Search for the pressure that brings the volume per atom of HfO2 (P4_2/nmc) to 10.359 Å³, within 0.020 Å³, using LDA calculations in Quantum ESPRESSO. Only 0, 2.5, 5 and 7.5 GPa can be run, and nothing else is available.

The first calculation, at 0 GPa, comes out at 10.592 Å³.

The result is too high, and pressure lowers the volume per atom. Moved to 2.5 GPa accordingly, which gives 10.476 Å³.

Drawing a straight line through the last two points puts the target near 5.0 GPa. The closest setting on offer is 5 GPa. Result: 10.367 Å³.

That meets the target of 10.359 Å³ within tolerance. No further runs needed.